**Which pressure gives Zr3MoN4 (Cmmm) the wanted density**

I looked for the pressure at which the density of Zr3MoN4 (Cmmm) comes to 7.91 g/cm³, within 0.02 g/cm³, using PBEsol in the unnamed code. The setup allows runs at 0, 3, 6 and 12 GPa and at no other settings.

Run one, at 0 GPa: 7.84 g/cm³.

The value so far is too low. Since pressure raises the density, the next run was 6 GPa, which gave 8.00 g/cm³.

The last two runs give a linear estimate of about 2.6 GPa. The next run is at 3 GPa, the nearest setting, and gives 7.92 g/cm³.

This meets the target of 7.91 g/cm³ within the tolerance, and the search stops after three runs.

The table lists every run from the steps above, in order.

```
pressure (GPa)  density (g/cm³)
0                          7.84
6                          8.00
3                          7.92
```